**Which crystal to pick among crystals of four elements for a target shear modulus**

This entry follows a search among 12 crystals of four elements for a shear modulus of 19.10 GPa, to within 4.00 GPa. Each candidate was calculated in turn with PET-OMat-S in UPET.

Earlier calculations give the following values of volume per atom for the candidates.

| candidate | structure | volume per atom (Å³) |
|---|---|---|
| MgPb2Se2S | P3m1 | 25.83 |
| TiTaAl8Co2 | Imm2 | 14.60 |
| HfTaRu4Si4 | P4/mmm | 15.27 |
| Zn4TeSe2S | Aem2 | 24.12 |
| Sc6AlInN8 | P2/m | 11.35 |
| AlGaIrRu | P4mm | 13.79 |
| Mg2ZnCdO4 | R-3m | 10.76 |
| Zn2Hg2TeS3 | P3m1 | 25.55 |
| Cu3Ag7Pd2Sn4 | Pm | 17.74 |
| CoNi2Cu4Pt | P4mm | 11.91 |
| Na6B2Se5S | P1 | 24.04 |
| YScIn2N4 | P4mm | 13.15 |

Within crystals of four elements, the volume per atom and the shear modulus have mostly moved in opposite directions in earlier results: a larger volume per atom, a lower shear modulus. That helps decide where to look.

The search begins with HfTaRu4Si4, which gives 64.95 GPa. Above the target, so the search turns to a larger volume per atom. For Na6B2Se5S, with a volume per atom of 24.04 Å³, the result is 10.15 GPa. Since the value is too low, the next candidate should have a smaller volume per atom. That is Cu3Ag7Pd2Sn4, at 17.74 Å³, and it yields 20.58 GPa. This crystal is the one we were looking for, so the search stops here.